Using r2SCAN in VASP, I calculate the density of 15 crystals of four elements one at a time until one gives 9.7 g/cm³ within 0.2 g/cm³. The mean atomic mass of each candidate is already known and is listed below.

<table>
<tr><th>candidate</th><th>structure</th><th>mean atomic mass (u)</th></tr>
<tr><td>Ni5Ru3Si2Ge2</td><td>P3m1</td><td>66.51</td></tr>
<tr><td>ZrNbWC3</td><td>P3m1</td><td>67.33</td></tr>
<tr><td>Ti3VC2N2</td><td>R3m</td><td>30.82</td></tr>
<tr><td>SiGeSn2O8</td><td>I-4m2</td><td>38.84</td></tr>
<tr><td>K3NaIn4Te8</td><td>P422</td><td>101.27</td></tr>
<tr><td>ZrTaMoSi6</td><td>P2</td><td>59.63</td></tr>
<tr><td>La2Al4Ag3Pd3</td><td>Amm2</td><td>85.72</td></tr>
<tr><td>NbVSiN</td><td>R3m</td><td>46.48</td></tr>
<tr><td>NaAgCO3</td><td>P6_3/mmc</td><td>31.81</td></tr>
<tr><td>SrMnAuAs2</td><td>I-4m2</td><td>97.87</td></tr>
<tr><td>ZrSiGe2O6</td><td>P4/mmm</td><td>36.06</td></tr>
<tr><td>HfTi2CN2</td><td>P3m1</td><td>52.37</td></tr>
<tr><td>Lu2AlGaO6</td><td>Cm</td><td>54.26</td></tr>
<tr><td>Sc2Al3InN6</td><td>P-3m1</td><td>30.81</td></tr>
<tr><td>Al12SbAs2P9</td><td>Cm</td><td>36.42</td></tr>
</table>

In earlier results for crystals of four elements, the density mostly rises with the mean atomic mass, so a higher mean atomic mass points to a higher density. I picked candidates on that basis.

For Ni5Ru3Si2Ge2, the first candidate, I get 9.2 g/cm³.

The last result falls short, so I turn to ZrNbWC3, whose mean atomic mass of 67.33 u is higher. This gives 9.8 g/cm³.

So this crystal is the one I was looking for, found after two runs.